## Searching among crystals of space group Imma for a prescribed band gap

Which of 10 crystals of space group Imma has a band gap of 1.0 eV, within 0.1 eV? Calculations with r2SCAN in the unnamed plane-wave code answer this, one candidate at a time.

Earlier calculations provide the mean nearest-neighbour distance for every candidate, as collected below.

```
candidate,mean nearest-neighbour distance (Å)
ZrPtS4,2.45
NbCrMo,2.66
PtSnSe4,2.55
MgGaInO4,2.02
LaHfNO2,2.15
ZrTaW,2.83
CoNiSi4,2.29
PtSnTe4,2.75
PtSnS4,2.43
ZnCdSiS4,2.36
```

Earlier results for crystals of space group Imma show that those with a larger mean nearest-neighbour distance mostly have a smaller band gap. This guides the choice among the candidates.

The first candidate is LaHfNO2, whose band gap comes out as 2.7 eV.

The value is above the target, and the next candidate is therefore PtSnSe4, whose mean nearest-neighbour distance of 2.55 Å is larger. Its result is 0.5 eV.

On a linear estimate from the last two results, the target corresponds to a mean nearest-neighbour distance of roughly 2.46 Å. The closest remaining candidate is ZrPtS4, at 2.45 Å, which yields 0.8 eV.

A linear estimate through the last two points gives a mean nearest-neighbour distance of about 2.38 Å for the target. The remaining candidate closest to this is ZnCdSiS4, with 2.36 Å, and the calculation gives 1.0 eV.

With this value inside the tolerance, the crystal in question has been found.